Which of the crystals that contain sulfur has the wanted maximum zone-centre phonon frequency without LO shift

We searched 8 crystals that contain sulfur for one with a maximum zone-centre phonon frequency without LO shift of 486 cm⁻¹, within 9 cm⁻¹, computing the maximum zone-centre phonon frequency without LO shift of each candidate in turn with PBEsol in VASP.

Earlier calculations provide the volume per atom for the candidates, as summarised in the table.

| candidate | structure | volume per atom (Å³) |
|---|---|---|
| HgSnS2 | P-4m2 | 29.1 |
| NaLiS2 | P6_3/mmc | 19.1 |
| BaMoS4 | I4_1/a | 27.2 |
| GeSnS2 | Pm | 21.2 |
| Zn3Se2S | P3m1 | 21.3 |
| GaBiSO6 | P312 | 11.3 |
| Li2ScBiS4 | C2/m | 19.1 |
| HgS | P6_3mc | 25.5 |

In earlier results for crystals that contain sulfur, the maximum zone-centre phonon frequency without LO shift was mostly lower where the volume per atom was larger. The search uses this as a guide.

We started with GaBiSO6, which gives 730 cm⁻¹.

The result exceeds the target, so the next choice was NaLiS2, with its larger volume per atom of 19.1 Å³. It gives 481 cm⁻¹.

This is within the tolerance, so the crystal sought has been found after two runs.